Selecting among crystals of three elements by mean nearest-neighbour distance

Among 13 crystals of three elements, the one with a mean nearest-neighbour distance of 2.25 Å, within 0.02 Å, was sought by calculating one candidate after another with HSE06 in the unnamed plane-wave code.

Known values of the mean atomic mass for all candidates are collected in the following table.

```
candidate,structure,mean atomic mass (u)
SnPbO3,R3m,74.8
NiPd3Si8,Pm-3m,50.2
Ca2Ge3O8,C2/m,32.8
In4AuPd,P4/mmm,127.1
ScCuSe2,I-42d,66.6
Ti5Al2C3,R-3m,32.9
MgHgS2,P3m1,72.3
BaGa2O4,P6_322,48.7
GaPd5P,P4/mmm,90.4
V6SnPb,Pm-3,78.9
Hg4SeS3,Pmm2,122.2
CaPbF4,P4/mmm,53.9
Al4GaCo5,P4/mmm,47.2
```

Among crystals of three elements, a higher mean atomic mass has mostly gone along with a larger mean nearest-neighbour distance in earlier results, which served as a guide in this search. The first candidate is CaPbF4, whose mean nearest-neighbour distance comes out as 2.44 Å. The value is too high, which points to a crystal with a lower mean atomic mass, and Ca2Ge3O8, whose mean atomic mass is 32.8 u, yields 1.93 Å. A linear estimate based on the last two results suggests a mean atomic mass of about 46.0 u. The nearest remaining candidate is Al4GaCo5, at 47.2 u, with a result of 2.44 Å. Being too high, the result leads to Ti5Al2C3, a candidate with a lower mean atomic mass of 32.9 u. Its calculation gives 2.25 Å. This crystal meets the target within the tolerance and ends the search.